Aim: among 13 crystals of space group P3m1, find one with a Young's modulus of 87.23 GPa, within 10.00 GPa. Candidates are calculated one by one with SevenNet-l3i5 in SevenNet.

Known mean nearest-neighbour distance per candidate, taken from previous calculations:

```
candidate   mean nearest-neighbour distance (Å)
AlInAsP                                   2.467
Si5GeSn2                                  2.455
Al5NiPt4                                  2.516
TaWC                                      2.142
InCuAu2                                   2.767
MgZn2CdTe4                                2.734
NbMo3CN3                                  2.193
Al3CuAg                                   2.550
Fe3Co10Pd                                 2.423
Al2GaInP4                                 2.408
AlGa4InN6                                 1.965
Ti2NbMoN4                                 2.154
MgGeN2                                    1.891
```

Among crystals of space group P3m1, those with a larger mean nearest-neighbour distance have mostly had a lower Young's modulus in earlier results. The choice follows this trend. First candidate: TaWC, with a Young's modulus of 208.71 GPa. Since the value is above the target, AlInAsP follows, with its larger mean nearest-neighbour distance of 2.467 Å. It gives 82.48 GPa. This crystal meets the target within tolerance, found after two runs. End of search.